Screening of crystals of space group C2 for a chosen band gap

Target: a band gap of 1.85 eV, within 0.10 eV. Candidates: 9 crystals of space group C2. Each is calculated in turn with AM05 in VASP. Before these calculations, all structures were relaxed with PBE.

The table lists the known mean atomic mass of each candidate.

| candidate | mean atomic mass (u) |
|---|---|
| TaNbP2 | 84.0 |
| Si2GeO6 | 25.0 |
| Ge4Se5S3 | 65.1 |
| Nb4AsP3 | 67.4 |
| Li4AlGa2InO8 | 27.3 |
| GaAgSeS | 72.2 |
| K2Hg3Ge2S8 | 72.1 |
| Pb4Te2SeS | 149.4 |
| MgZn3Cd2O6 | 45.1 |

Among crystals of space group C2, a higher mean atomic mass mostly goes with a smaller band gap. Earlier results show this. The search uses it as a guide.

1. Run 1: K2Hg3Ge2S8. Result: 1.56 eV.
2. Too low. The next pick is Ge4Se5S3, whose mean atomic mass is lower, at 65.1 u. It gives 1.80 eV.

This crystal matches the target of 1.85 eV. The search is complete after two runs.